Dependence of the formation energy of MgZn3O4 (Pm) on the share of Zn replaced by Cd and choice of a working point

The aim of this experiment is to find the share of Zn replaced by Cd at which MgZn3O4 (Pm) has a formation energy of −1.84 eV/atom, with a tolerance of 0.02 eV/atom. The runs use r2SCAN in VASP 6.6.1. We can perform runs at 0, 33.3, 66.7 and 100 %, but at no other settings.

We begin at 0 %, which yields −1.98 eV/atom. The starting setting was the most extreme one available, and the value it produced was too low. It follows that the answer must lie among the settings on one side only. The next step therefore takes 66.7 %, with the result −1.73 eV/atom.

A straight line through the last two runs reaches the target at about 37 %. The nearest available setting is 33.3 %, which gives −1.83 eV/atom. With this the target of −1.84 eV/atom is met within the tolerance, and the search is complete.